Calculations with MACE-MPA-0 in MACE 0.3.16 are used to find the biaxial strain in the (0001) plane at which the in-plane stress of InNi2SbO6 (R3) comes to 6.677 GPa, allowing a deviation of 0.700 GPa. It should be understood that results can be obtained solely at -2, -1, +1 and +2 %.

Starting at +1 %, one obtains 3.233 GPa.

At this stage the result is too low. It is known that more stretching needs more tensile stress, and the search therefore moves to +2 %, where the value is 6.352 GPa.

The deviation from the target is within the tolerance, and the search ends here.